## Search among crystals that contain selenium for a target effective hole mass

We have been working through 11 crystals that contain selenium to find one with an effective hole mass of 0.342 mₑ, within 0.020 mₑ, by calculating the effective hole mass of each candidate in turn with PBEsol+D3(BJ) in GPAW 26.7.0. Structural relaxation had already been carried out with r2SCAN before these values were calculated.

Previous calculations provide the band gap for all candidates, which are summarised in the table that follows.

| candidate | structure | band gap (eV) |
|---|---|---|
| MgCd5Se3S3 | P3m1 | 0.80 |
| BeCd4Se5 | I-4 | 0.89 |
| BeCd5Se3S3 | P3m1 | 0.64 |
| ZnCdSe2 | P3m1 | 0.60 |
| Al2SeS2 | Imm2 | 1.13 |
| Be3HgSe2S2 | Pmm2 | 1.38 |
| Cd5PbSe3S3 | P3m1 | 0.83 |
| Cu2B2SeS3 | C2 | 1.67 |
| ZnCd3Se4 | Pm | 0.53 |
| In2CdSe2S2 | C2 | 1.12 |
| Mg4BeSe5 | I-4 | 2.52 |

Among crystals that contain selenium, a larger band gap has generally gone together with a larger effective hole mass in earlier results, so the search was steered accordingly.

The first candidate was ZnCd3Se4, whose effective hole mass came out as 0.178 mₑ. The result was too low. We therefore chose a candidate with a larger band gap, In2CdSe2S2 with 1.12 eV, and obtained 0.328 mₑ. The search therefore stopped with this crystal as the one being looked for.